The aim is to find, among 12 crystals of space group I-4m2, one with a minimum optical phonon frequency of 65.98 cm⁻¹, within 6.00 cm⁻¹. Candidates are calculated one after another with PET-OMat-S in UPET 0.3.1.

Earlier calculations give the bulk modulus for each candidate, as listed below.

```
candidate	bulk modulus (GPa)
CeFeRuP2	123.53
InB2AsP2	103.97
Al2TlP3	68.80
Al2Ga2InP5	74.65
Si4Ge5Sn	64.88
CrMoC	204.68
B3PN2	255.02
FeCo2Ni	178.48
Al3BiSb2	44.51
GaIn2Bi3	32.47
Zn5Te2S3	56.14
In5As2N3	79.47
```

Among crystals of space group I-4m2, a higher bulk modulus mostly goes with a higher minimum optical phonon frequency, according to earlier results. The search uses this as a guide.

CrMoC is calculated first. The result is 112.07 cm⁻¹.

The value lies above the target, so the next candidate needs a lower bulk modulus. CeFeRuP2, with 123.53 GPa, gives 125.45 cm⁻¹.

This is against the rule of thumb: CeFeRuP2 lies further from the target. Other factors besides the bulk modulus matter. The search continues. Since the value is too high, Al2Ga2InP5 is chosen next for its lower bulk modulus, 74.65 GPa. It gives 66.03 cm⁻¹.

That settles it: this is the crystal that was looked for.